For Zr2Hf2Si3Ge (Pm), the aim is a density of 8.23 g/cm³, within 0.02 g/cm³. The question is what biaxial strain in the (001) plane gets there, and PBEsol calculations in VASP answer it. The search is confined to -2.4, -1.2, 0, +1.2 and +2.4 %, as these are the only settings at which runs can be made.

To begin with, a calculation at 0 % yields 8.41 g/cm³. It is well established that stretching a crystal usually lowers its density. Given that the current value is too high, +1.2 % is the natural next choice, and it yields 8.30 g/cm³.

A straight line through the last two runs reaches the target at about +2.0 %. The nearest available setting is +2.4 %, which gives 8.18 g/cm³. Neither +1.2 % nor +2.4 % lands within the tolerance, although these neighbouring settings give results on either side of 8.23 g/cm³. The nearer one is +2.4 %, with 8.18 g/cm³. Interpolating in a straight line, the target would be reached at about +1.9 %.